The question was what pressure brings the lattice parameter a of TiSi2 (Fddd) to 4.7362 Å, give or take 0.0030 Å. I searched for the answer with PBEsol in Quantum ESPRESSO. Runs are possible only at 0, 1.5, 3 and 6 GPa.

The first calculation was at 0 GPa. It came out at 4.7613 Å.

The last result was too high, and since pressure usually shortens the lattice parameters, 3 GPa was the sensible next setting. That run gave 4.7302 Å.

Since the runs at 0 GPa and 3 GPa bracket the target, I went to 1.5 GPa in between and got 4.7454 Å.

I could not find a setting within the tolerance. The target, 4.7362 Å, lies between what I got for 1.5 GPa and for 3 GPa, which are next to each other in the list. 3 GPa is closer, with 4.7302 Å, and linear interpolation suggests the target would be reached near 2.4 GPa.